The task is to find the strain along [010] under uniaxial stress at which TiO2 (C2/m) has a band gap of 2.705 eV, within 0.007 eV. I use PBEsol calculations in VASP 6.6.1 for it. I can run the calculations at -1.5, -0.75, 0, +0.75 and +1.5 % and at no other settings.

My first run is at 0 %. It gives 2.774 eV.
Too high so far, and one point does not show which way to move. A second run at +1.5 % gives 2.709 eV.
That is within the tolerance, and the search stops here.